Finding a crystal with a set formation energy among crystals of space group I-42m

This part of the report searches 15 crystals of space group I-42m for one with a formation energy of -3.4157 eV/atom, within 0.1000 eV/atom, and the formation energy of each candidate is calculated in turn with r2SCAN in GPAW. For each candidate, the mean atomic mass is already known, as shown in the table below.

| candidate | mean atomic mass (u) |
|---|---|
| In2CdSnAs4 | 95.06 |
| Cu3SbTe4 | 102.85 |
| Al2CuAgTe4 | 91.97 |
| BaZrAl2O6 | 37.85 |
| SrHfAl2O6 | 41.61 |
| Cu2HgSiTe4 | 108.27 |
| Cu2ZnSnS4 | 54.93 |
| ZnAu2SnS4 | 88.28 |
| Al4As3P | 45.46 |
| BaAg2GeS4 | 69.24 |
| ZnIn2Se4 | 87.27 |
| Li2AgPSe4 | 58.58 |
| ZnCu2PbS4 | 65.99 |
| CdAg2SiS4 | 60.56 |
| LuScAl2O6 | 36.99 |

Since earlier results for crystals of space group I-42m show that a higher mean atomic mass generally comes with a higher formation energy, this was used as a guide in the search.

The first candidate is In2CdSnAs4, whose formation energy comes out as -0.3027 eV/atom.

The result is too high, which points to a lower mean atomic mass. The next candidate is therefore LuScAl2O6, with a mean atomic mass of 36.99 u, and it gives -3.4249 eV/atom.

Since this result lies within the tolerance, this crystal is the one being looked for, and the search was complete after two runs.